# Volume per atom of Al2GaSb2As (P3m1) as a function of biaxial strain in the (10-10) plane

This section finds, by PBE calculations in VASP, the biaxial strain in the (10-10) plane at which the volume per atom of Al2GaSb2As (P3m1) comes within 0.1 Å³ of 28.2 Å³. Calculations are available only at 0, +1, +2 and +3 %.

An initial calculation at 0 % gives 27.8 Å³.

The result is too low. The next setting, +1 %, was taken on the side indicated by the fact that stretching a crystal usually gives it more volume. It gave 28.2 Å³.

This is within the tolerance of the target, and the search ends.